Finding the strain along [001] under uniaxial stress at which ZnCdSe2 (P-4m2) reaches the wanted volume per atom

Using PBEsol in GPAW, we search for the strain along [001] under uniaxial stress at which the volume per atom of ZnCdSe2 (P-4m2) equals 24.90 Å³ within 0.01 Å³. Calculations can be run at -3, -2, -1 and 0 % and at no other settings.

Starting at 0 % gives 25.04 Å³. It is known that stretching a crystal usually gives it more volume. With the value too high, the next setting is −1 %, and it gives 25.00 Å³. By a straight line through the last two points, the target lies near −3.5 %. At −3 %, the closest available, the result is 24.90 Å³. The target, 24.90 Å³, is met within tolerance. Search complete.